Using PBEsol in VASP 6.6.1, we looked for the pressure at which the minimum direct gap of ZnBeGe2N4 (I-4) comes to 2.530 eV, allowing a deviation of 0.006 eV. The available runs are restricted to 0, 1.5, 3 and 4.5 GPa, and intermediate settings were not computed.

We started at 3 GPa, which gives 2.490 eV. Since the value is too low and one run cannot tell which way to go, we checked 1.5 GPa as well and found 2.448 eV.

A straight line through the last two runs reaches the target at about 4.4 GPa. The nearest available setting is 4.5 GPa, which gives 2.530 eV. This lies within the tolerance around the target of 2.530 eV, so the search ends after three runs.